Finding a crystal with a chosen electron affinity among films that contain oxygen

The search looks among 12 films that contain oxygen for one with an electron affinity of 5.43 eV, to within 0.10 eV. Candidates are calculated one after the other with PBEsol in CP2K. Structural relaxation was done beforehand with PBE, a different method from that of the calculations themselves.

Earlier calculations provide the band gap for all candidates, shown in the table.

\begin{tabular}{lrrr}
\hline
candidate & crystal structure & film & band gap (eV) \\
\hline
Ce2ZrO6(10-10) & P-3m1 & 6.6 Å & 2.02 \\
Si2SeO3(0001) & – & 7 Å, Se at the surface & 2.24 \\
ZnSnO3(0001) & R-3 & 14.3 Å & 1.56 \\
NaTaO3(100) & Cmcm & 7.2 Å & 4.01 \\
AlInO3(010) & Cc & 12.3 Å & 1.98 \\
SnSiO4(010) & Cmmm & 13.0 Å & 1.39 \\
HfO2(001) & Pbca & 15.3 Å & 3.71 \\
AgIO4(110) & I-42m & 7.4 Å & 0.60 \\
CdSnO3(001) & C2/m & 7.2 Å & 1.17 \\
YNbO4(100) & P2\_1 & 10.4 Å & 2.87 \\
PbSbClO2(100) & Cmcm & 11.4 Å & 1.72 \\
Sr2TiSnO6(100) & I4/m & 11.3 Å & 2.59 \\
\hline
\end{tabular}

In earlier results for films that contain oxygen, band gap and electron affinity have mostly moved in opposite directions, a larger band gap going with a smaller electron affinity. This helps decide which candidate to try.

For the first candidate, AgIO4(110), the result is 6.14 eV. The result is above the target. The next candidate, CdSnO3(001), has a larger band gap of 1.17 eV and gives 6.53 eV. With CdSnO3(001), the value moved the wrong way despite the rule of thumb, showing that the band gap alone does not decide the outcome. The search continues from here. To bring the value down, a crystal with a larger band gap is chosen: Si2SeO3(0001), at 2.24 eV. It gives 4.15 eV. Joining the last two results with a straight line points to a band gap of roughly 1.66 eV. Of those left, PbSbClO2(100), at 1.72 eV, is nearest. It gives 4.57 eV. Too low, so SnSiO4(010) is tried next, with a smaller band gap of 1.39 eV. Its result is 5.90 eV. On a straight line through the two latest results, the target corresponds to a band gap near 1.51 eV. Next is ZnSnO3(0001), the closest of those left at 1.56 eV. It gives 5.48 eV. That matches the target of 5.43 eV, and the search stops with this crystal.